We ask at which biaxial strain in its plane the mean nearest-neighbour distance of ReMoS4 (single layer) reaches 2.3898 Å, within 0.0007 Å. MACE-MPA-0 calculations in MACE answer this. Calculations are available only at -1.6, -0.8, 0, +0.8 and +1.6 %.

At +1.6 %, the result is 2.3980 Å. The current result is too high. It is known that stretching a crystal usually moves its atoms apart. The search therefore moves to 0 %, which gives 2.3901 Å. It matches the target of 2.3898 Å within the tolerance. No further runs are needed.